A search was made for the share of Se replaced by S that brought the mean nearest-neighbour distance of TaNbW2Se8 (Pmm2) to 2.56 Å, within 0.01 Å, using calculations with r2SCAN+D3(BJ) in VASP 6.6.1. Runs were possible only at the following settings: 0, 25, 62.5, 87.5 and 100 %.

Starting at 62.5 %, the calculation gave a value of 2.46 Å. The result fell short of the target. With only one run, the direction of change was not yet known, so a further run was made at 100 %, which gave 2.43 Å. The change had been in the wrong direction, so a run at 0 %, on the other side, followed and gave 2.56 Å. As this was within the tolerance, the search stopped at that point.